The question was which of 9 crystals of space group P4/mmm that contain oxygen would reach a density of states near the Fermi level of 0.38 states/eV per atom, to within 0.01 states/eV per atom. To answer it, the density of states near the Fermi level was calculated for one candidate after another with vdW-DF-C09, using SIESTA 5.4.2. The crystal structures used here had been relaxed beforehand with PBEsol.

For all candidates, the mean atomic mass was already available, as shown in the table.

```
candidate  mean atomic mass (u)
VRuBi2O6                   66.6
La2ScBiO6                  62.8
La2AlNiO6                  45.9
BaNb2PbO6                  62.6
Ba2TiNbO6                  51.1
La2ScFeO6                  47.5
La2ScTiO6                  46.7
La2ScRuO6                  52.0
Ba2NbFeO6                  51.9
```

For crystals of space group P4/mmm that contain oxygen, earlier results had shown that a higher mean atomic mass mostly went with a higher density of states near the Fermi level. The next candidate was chosen with this in mind. The search began with VRuBi2O6. Its density of states near the Fermi level came out as 0.62 states/eV per atom. This was too high, so a crystal with a lower mean atomic mass was chosen next: La2ScRuO6, whose mean atomic mass was 52.0 u. It gave 0.39 states/eV per atom. The result was within the tolerance, so this crystal was the one looked for.